It was to be determined at which number of layers the minimum direct gap of CdI2 (P-3m1) comes to 3.370 eV within 0.010 eV. Calculations were performed with VASP at the HSE06+D3(BJ) level. The crystal structures had been relaxed beforehand with PBE+D3(BJ). Runs are available at 1, 2, 3 and 4 layers only.

At 4 layers, a value of 3.338 eV was obtained in the first run.

A value below the target was obtained in the first run, which used a setting at one end of the range. The search is therefore continued on the one remaining side, with 2 layers. The result is 3.504 eV.

With the target lying between the results for 2 layers and 4 layers, the next calculation was performed at 3 layers, which gave 3.363 eV.

This lies within the tolerance, and the search is ended.